Selecting one of the crystals that contain zinc by its band gap

To find which of 8 crystals that contain zinc has a band gap of 1.21 eV within 0.05 eV, candidates are calculated one at a time with PBE in VASP.

Earlier calculations give the mean nearest-neighbour distance of each candidate, as listed below.

\begin{tabular}{lrr}
\hline
candidate & structure & mean nearest-neighbour distance (Å) \\
\hline
Zr2ZnNi2Ge & Amm2 & 2.61 \\
ZnCd2Hg2Te5 & R3m & 2.81 \\
LiY3Zn2Pd2 & R-3m & 2.78 \\
MgZnCd2Te3Se & Pm & 2.67 \\
Zn6Se5S & P3m1 & 2.45 \\
YZn4Au & P6/mmm & 2.70 \\
ZnBe3Te3S & R3m & 2.32 \\
Zn2Cd2HgSe4S & Cm & 2.53 \\
\hline
\end{tabular}

For crystals that contain zinc, earlier results suggest that the band gap is mostly smaller where the mean nearest-neighbour distance is larger. The choice of candidates follows this trend.

For the first candidate, Zr2ZnNi2Ge, the result is 0.00 eV. The result is below the target. The next candidate, ZnBe3Te3S, has a smaller mean nearest-neighbour distance of 2.32 Å and gives 1.74 eV. By a linear estimate from the last two results, the target lies near a mean nearest-neighbour distance of 2.41 Å. The closest remaining candidate is Zn6Se5S (2.45 Å), which gives 1.22 eV. This crystal is the one that was looked for, so the search ends after three runs.